The density of 13 crystals that contain platinum is calculated one candidate at a time, with LAK in VASP 6.6.1, until one reaches 11.4 g/cm³ within 0.2 g/cm³. The following table gives the known mean atomic mass of each candidate.

| candidate | mean atomic mass (u) |
|---|---|
| LuPtSb (half-Heusler) | 164 |
| YPt3 (Cu3Au type) | 169 |
| Al3Pt2 (P-3m1) | 94 |
| SrPtGe3 (I4mm) | 100 |
| NiPdPt2Si4 (Pm) | 83 |
| PdPtIr2Si4 (Pm) | 100 |
| MnNi2Pt (C2/m) | 92 |
| PdPtSi2 (Pmc2_1) | 89 |
| MgPtSb (half-Heusler) | 114 |
| AlAgPt2Mo12 (P2/m) | 105 |
| Ni2Pt2SiGe (P4mm) | 101 |
| Rb2PtC2 (P-3m1) | 78 |
| TiPtGe (half-Heusler) | 105 |

Among crystals that contain platinum, those with a higher mean atomic mass have mostly had a higher density in earlier results, and the search uses this. SrPtGe3 is calculated first and gives 7.8 g/cm³. The value lies below the target, so LuPtSb is chosen for its higher mean atomic mass, 164 u. It yields 11.5 g/cm³. The result is within the tolerance. This crystal is the one sought, found after two runs.